### Finding the share of Cl replaced by Br that gives Mg4AsCl5 (P-62m) a target density

The question is which share of Cl replaced by Br brings the density of Mg4AsCl5 (P-62m) to 2.6 g/cm³ within 0.1 g/cm³. I calculate this with PBEsol in VASP. My calculations cover 0, 20, 60, 80 and 100 % and nothing else.

At 60 %, the first result is 3.0 g/cm³. Too high so far. Since a single run does not fix the direction, I run at 100 % as well and get 3.3 g/cm³. Drawing a straight line through the last two results, I expect the target at about 7 %. At 0 %, the nearest setting, I get 2.3 g/cm³. A linear estimate from the last two runs puts the target near 30 %, so I run at 20 %, the closest available setting. It gives 2.6 g/cm³. It meets the target of 2.6 g/cm³ within the tolerance, so I made no further runs.